For TiSi (Pnma), the strain along [010] under uniaxial stress is adjusted until the volume per atom comes to 14.56 Å³, within 0.01 Å³. The volume per atom is calculated with PBEsol in the unnamed plane-wave code. Runs are available only at -1, -0.5, 0, +0.5 and +1 %.

At 0 %, the first run gives 14.50 Å³. So far the result is too low. Because stretching a crystal usually gives it more volume, the search moved to +0.5 %. That run gave 14.53 Å³.

A straight line through the last two results meets the target near +1.00 %. The run at +1 % gives 14.56 Å³. No further runs are needed. The tolerance is met.